At which pressure does the lattice parameter a of ZnSnO2 (P4mm) come to 3.7918 Å, within 0.0020 Å? This is determined here by calculations with LDA, carried out in VASP. Runs can be performed at 0, 1, 2 and 4 GPa, and at no settings in between.

Starting from 0 GPa, the first result is 3.8023 Å. At this point the result is too high. It is known that pressure usually shortens the lattice parameters. This points the search toward 1 GPa, where the value is 3.7921 Å. Since this falls within the tolerance, the search is finished.